Calculations with WC in Elk 10.4.9 were run for Li (bcc) to find the biaxial strain in the (001) plane giving a c-axis product of resistivity and mean free path of 9.369 ×10⁻¹⁶ Ω m², within 0.009 ×10⁻¹⁶ Ω m². Structural relaxation had been carried out earlier with PBEsol, and the relaxed structures were used as given. Calculations were possible only at -1.6, -0.8, +0.8 and +1.6 %, so the search was restricted to these settings.

Starting at -0.8 %, the calculation returned 9.445 ×10⁻¹⁶ Ω m².

This came out too high, but one run alone did not show the direction, so a second run followed at +0.8 %, giving 9.367 ×10⁻¹⁶ Ω m².

The value fell within the tolerance around the target of 9.369 ×10⁻¹⁶ Ω m², which ended the search.